Candidate by candidate, HSE03 calculations in VASP test 10 crystals that contain mercury for a minimum direct gap within 0.1 eV of 0.6 eV. A prior relaxation with PBEsol fixes the crystal structures used here. The following table gives the known mean atomic mass of each candidate.

| candidate | structure | mean atomic mass (u) |
|---|---|---|
| CdHgS2 | P3m1 | 94 |
| CdHgSeS | R3m | 106 |
| Mg2HgTe2Se | I-4m2 | 97 |
| Zn2HgSeS2 | P3m1 | 79 |
| CdHgS2 | R3m | 94 |
| Mg3HgTe3S | P3m1 | 86 |
| ZnHgS2 | P3m1 | 83 |
| Zn3CdHgSe5 | Imm2 | 90 |
| Mg2HgSeS2 | P3m1 | 65 |
| Cd2HgTe2Se | I-4m2 | 127 |

In earlier results for crystals that contain mercury, candidates whose mean atomic mass is higher mostly have a minimum direct gap that is smaller. This guides which one the search tries.

We begin with Mg3HgTe3S, which gives 1.2 eV.

That is too high, so we pick a crystal with a higher mean atomic mass: Cd2HgTe2Se, with 127 u. It gives 0.6 eV.

This is the crystal the search is after, found after two runs.